We ask at which share of S replaced by Te the volume per atom of PbS (rock salt) reaches 31.9 Å³, within 0.4 Å³, and answer this with PBEsol calculations in SIESTA. Runs are available at 0, 25, 50, 75 and 100 % and at no other settings.

A first run at 25 % returns 28.3 Å³. This is too low. We needed a second point to see which direction helps and chose 75 %, which gives 32.2 Å³.

This is close enough to 31.9 Å³ to satisfy the tolerance, and the search stops at this point. By interpolation between the runs, the setting for exactly 31.9 Å³ is about 71.2 %.